# Picking from crystals that contain potassium by Young's modulus

Goal: which of 12 crystals that contain potassium has a Young's modulus of 25 GPa, within 4 GPa? Young's modulus calculated one candidate at a time, with PET-MAD-S 1.6 in UPET. Each candidate already has a calculated volume per atom. The values are below.

```
candidate          structure  volume per atom (Å³)
Rb2K2Se3S3                Cm                31.117
KTiTlF6                 P3m1                15.251
KYCdAs2               Cmc2_1                26.852
KTaS3       cubic perovskite                22.683
K6NbVSe8                  R3                31.879
K3Na2Br5              I4/mmm                32.372
K2ZnCl2F2             I4/mmm                23.194
K2TaBiO6              P4/mmm                13.654
KYPt2P2                 Pmm2                20.603
K3Li3AsP                 R3m                27.389
KMg2Ga                 F-43m                25.994
K2ZnCdP2               P-6m2                26.013
```

Earlier results on crystals that contain potassium: as the volume per atom rises, the Young's modulus mostly falls. A larger volume per atom usually means a lower Young's modulus. This guides which candidate to try.

First candidate: K6NbVSe8. Young's modulus: 14 GPa. This is below the target, so a crystal with a smaller volume per atom is next: Rb2K2Se3S3, with 31.117 Å³. It gives 22 GPa. This crystal is the one we wanted. Search done after two runs.